Shear modulus of GaCu6Sn (P-6m2) versus share of Cu replaced by Ag: search for a target value

For GaCu6Sn (P-6m2), the share of Cu replaced by Ag giving a shear modulus of 39 GPa (within 2 GPa) is determined by PET-OMat-S calculations in UPET. Runs can be made at 0, 33.3, 83.3 and 100 % and at no other settings.

A first run at 100 % gives 10 GPa. With the value of the first run too low at the extreme setting, the search can proceed in one direction only. It continues with 83.3 %, giving 14 GPa. The direction was right, the step too short. A run further on, at 0 %, gives 40 GPa. This satisfies the target within tolerance, and the search ends. Between the runs, the interpolated setting for exactly 39 GPa is about 3.2 %.